Suppose we need the transverse strain of GaInP2 (Pmn2_1) to be -0.6 %, within 0.1 %. We find the strain along [100] under uniaxial stress that achieves this by calculating with MACE-MPA-0+D3(BJ) in MACE at one setting after another. Keep in mind that the search is limited to the settings -2, -1, +1 and +2 %, because runs can only be carried out at these.

The first run, at -2 %, gives 0.5 %. The result so far is too high. Since a crystal that is stretched in one direction usually shrinks across it, the next setting should lie on the side that corrects this, so we ran +1 %, which gave -0.3 %. Assuming the result changes linearly through the last two runs, the target lies at about +2.1 %. Using the nearest possible setting, +2 %, we obtain -0.6 %. That is close enough to the target of -0.6 %, and no further runs were needed. In total the search took three runs.

For reference, all of these runs are collected in the following table, in the order they were carried out.

| strain (%) | transverse strain (%) |
|---|---|
| -2 | 0.5 |
| 1 | -0.3 |
| 2 | -0.6 |